Search for the share of Bi replaced by Sb that brings the lattice parameter a of InBi (P4/nmm) to 4.803 Å, within 0.003 Å. The values are calculated with OFR2 in VASP. Runs can be made only at 0, 25, 50, 75 and 100 %. Settings in between cannot be run.

The search begins at 75 %, with a result of 4.817 Å. Too high. A single run cannot tell which way to go. The next run is at 50 %: 4.831 Å. The last two runs define a straight line. It hits the target near 100 %. The run at 100 %, the nearest setting, gives 4.801 Å. This lies within the tolerance. The search ends.

All runs are collected below. They appear in the order in which they were made.

```
share replaced (%)	a (Å)
75	4.817
50	4.831
100	4.801
```